## Step by step: choosing the biaxial strain in the (001) plane for a wanted volume per atom in GeSnC2 (Cm)

The task: find the biaxial strain in the (001) plane at which GeSnC2 (Cm) has a volume per atom of 14.03 Å³, give or take 0.02 Å³. Calculations with PET-MAD-S 1.6, run in UPET, will answer it. Before you choose, check which settings are available. The calculations exist only for -0.5, 0, +0.5 and +1 %.

Starting at +1 %, the result is 14.14 Å³. So far the value is too high. Since stretching a crystal usually gives it more volume, the next setting should lie on the side this points to, so we try +0.5 %. It gives 14.02 Å³. Since this lies within the tolerance, no further runs are needed.